# Which of the crystals that contain nickel has the wanted density

The target is a density of 6.014 g/cm³, within 0.200 g/cm³. There are 14 crystals that contain nickel to choose from. Candidates are calculated one by one, using PET-OMat-S in UPET 0.3.1. The table below shows the known mean atomic mass of each candidate.

```
candidate,structure,mean atomic mass (u)
TiNi2Au,Heusler,91
Hf2Ni8As3P,Amm2,77
Co2NiCu4Ir,P4/mmm,78
MgZn2Ni,P4/mmm,53
NiIr5,P-6m2,170
NiIr3Si2Ge2,Pm,105
Sr2NiTeO6,C2/m,46
Na2Ni3P2Cl2,C2/c,39
Mn2NiAuSb2,R3m,102
Ni3Pd3Si2Ge,P-6,69
Fe2Ni3,P-3m1,58
Ta2NiO6,Cmmm,57
Ni3Cu3Si2,Pmm2,53
CoNi2Ag3,Cm,83
```

Earlier results for crystals that contain nickel show a trend. Those with a higher mean atomic mass mostly have a higher density. This guides the choice.

The first candidate is Ni3Cu3Si2. Its density comes out at 7.788 g/cm³. The result is above the target. A crystal with a lower mean atomic mass is needed. Na2Ni3P2Cl2 has a mean atomic mass of 39 u, and it gives 3.566 g/cm³. A linear estimate points to a mean atomic mass of roughly 47 u. Of the remaining crystals, Sr2NiTeO6 is closest, with 46 u. The calculation gives 5.904 g/cm³. This is the crystal we were looking for.